### Search over pressure for a prescribed lattice parameter b of Ni4Si3Ge (P2_1)

This section describes a search for the pressure at which the calculated lattice parameter b of Ni4Si3Ge (P2_1) equals 5.57 Å within 0.01 Å. All runs used PBEsol as implemented in VASP 6.6.1. Runs are available at 0, 2, 4, 6 and 8 GPa and at no other settings.

Starting at 4 GPa, we obtain 5.55 Å.

The current value is too low. As pressure usually shortens the lattice parameters, the appropriate next setting is 2 GPa, and this yields 5.57 Å. This lies within the tolerance, and the search ends here.